Among 16 films that contain selenium, the aim is to find a crystal with an ionisation energy of 4.76 eV, within 0.07 eV. The calculations use PBE in GPAW and treat one candidate at a time. The calculations start from structures that had been relaxed beforehand with PBEsol.

The table below collects the band gap of the candidates, as found in earlier calculations.

| candidate | crystal structure | film | band gap (eV) |
|---|---|---|---|
| Te8Se(100) | C2 | 11.1 Å | 0.6 |
| NaBiSeS(11-20) | R3m | 8.2 Å | 1.7 |
| Hf2SeO3(001) | – | 10 Å, Se at the surface | 2.0 |
| Os3Te2Se4(001) | – | 9 Å, Te at the surface | 0.2 |
| Bi2SeO2(101) | I4/mmm | 7.4 Å | 1.7 |
| Ti2SeO3(001) | – | 9 Å, Se at the surface | 1.7 |
| ZnCdSe2(11-20) | P3m1 | 4.1 Å | 2.4 |
| SnPbTeSe(11-20) | R3m | 8.8 Å | 0.8 |
| Cd4TeSe3(10-10) | – | 15 Å, Te at the surface | 0.7 |
| Cd3Se2S(10-10) | – | 11 Å, S at the surface | 1.3 |
| Pb2SeS(11-20) | P3m1 | 7.6 Å | 1.6 |
| Cd4Se3S(10-10) | – | 15 Å, S at the surface | 1.1 |
| GaAgSe2(110) | I-42d | 8.4 Å | 1.5 |
| Cd5SeS4(100) | Imm2 | 4.2 Å | 2.3 |
| PbSe(001) | rock salt | 18.3 Å | 0.8 |
| SnPbSeS(11-20) | R3m | 8.4 Å | 0.9 |

In earlier results for films that contain selenium, a higher ionisation energy is mostly found together with a larger band gap. This helps in picking the next candidate. The first candidate is Cd3Se2S(10-10), and its ionisation energy comes out as 5.90 eV. The result is too high. Turning to a smaller band gap, the next candidate is Os3Te2Se4(001) (0.2 eV), which gives 4.45 eV. A straight line through the last two results puts the target at a band gap of about 0.4 eV. Of the candidates left, Te8Se(100) comes nearest (0.6 eV), and it gives 4.75 eV. This crystal is the one that was looked for, and the search ends after three runs.